This entry searches 8 crystals of space group I-42d for a minimum direct gap of 2.860 eV within 0.100 eV, calculating one candidate at a time by r2SCAN0 in VASP 6.6.1. The structures used here had been relaxed beforehand with PBE, not with the method of the calculations themselves. The table below gives the known mean atomic mass of all candidates.

```
candidate  mean atomic mass (u)
Si2GeN4                      26
CuBiS2                       84
ScCuS2                       43
Si2PbN4                      46
HfSi2N4                      42
AlCuS2                       39
ZrSi2N4                      29
GaCuS2                       49
```

Among crystals of space group I-42d, a higher mean atomic mass has mostly gone with a smaller minimum direct gap in earlier results. I let this guide which candidate to try.

ZrSi2N4 comes first and gives 5.469 eV.

That is too high, so I turn to a crystal with a higher mean atomic mass: GaCuS2, whose mean atomic mass is 49 u. It gives 2.805 eV.

That meets the target: GaCuS2 gives 2.805 eV, after two runs in all.